## A worked search through crystals of space group I4/mmm for a given density

Among 9 crystals of space group I4/mmm, the one with a density of 12.419 g/cm³ is to be found, to within 0.200 g/cm³. The candidates are calculated one at a time in LAMMPS 22 Jul 2025 with EAM.

For all candidates, the mean atomic mass is known in advance. It is given in the table below.

| candidate | mean atomic mass (u) |
|---|---|
| NiAg3 | 95.58 |
| Ta2Mo5 | 120.24 |
| Ti3Co4 | 54.19 |
| Ta8Pt | 182.52 |
| Fe2CoNi | 57.33 |
| Cu8Pt | 78.16 |
| Fe3Ni2 | 56.98 |
| Ta2Mo3 | 129.95 |
| TiTaMo10 | 99.03 |

Among crystals of space group I4/mmm, a higher mean atomic mass has mostly been found together with a higher density in earlier results. The search is guided by this rule.

To begin with, the density of Ti3Co4 is calculated. It is 6.565 g/cm³. The value is too low. The next candidate is therefore Ta2Mo3, whose mean atomic mass of 129.95 u is higher, and 13.100 g/cm³ is found for it. A straight line through the last two results puts the target at a mean atomic mass of about 122.06 u. Of the remaining candidates, Ta2Mo5 comes nearest, with 120.24 u, and gives 12.333 g/cm³. With this crystal the target is reached, so no further candidates need to be calculated.